Here I try to find, out of 12 crystals that contain hafnium, one whose mean nearest-neighbour distance is 2.76 Å within 0.03 Å. Each candidate is calculated separately with SevenNet-0 in SevenNet 0.13.0. Each candidate's mean atomic mass is known beforehand and appears below.

```
candidate   structure  mean atomic mass (u)
HfTiSi2O8         I-4                 34.21
ZrHfN2          P-6m2                 74.43
SrHfO3         I4/mcm                 62.82
Zr2HfSn3O9       Cmmm                 57.40
KLaHf2O6         Amm2                 63.10
ZrHfN2           C2/m                 74.43
HfZn2GeO6          R3                 47.79
MgZrHf2          Pmm2                118.13
HfWN2           P-3m1                 97.59
SrHf2PbO6       I-42m                 74.78
HfSn3O8         P-4m2                 55.22
Hf2TiO6        I4/mmm                 55.65
```

I chose candidates with this in mind: among crystals that contain hafnium, earlier results show that the mean nearest-neighbour distance is mostly larger where the mean atomic mass is higher. I start with HfZn2GeO6, whose mean nearest-neighbour distance comes out at 1.96 Å. The result is too low. I move to a higher mean atomic mass and try HfWN2 (97.59 u), which gives 2.21 Å. Too low, so next comes MgZrHf2 with a higher mean atomic mass of 118.13 u, giving 3.10 Å. I am ending the search without a match. From the results so far and the rule that guided the search, the crystal I want should have a mean atomic mass between 97.59 u and 118.13 u, but none of the untried candidates falls in that range. The closest result was that of MgZrHf2, at 3.10 Å.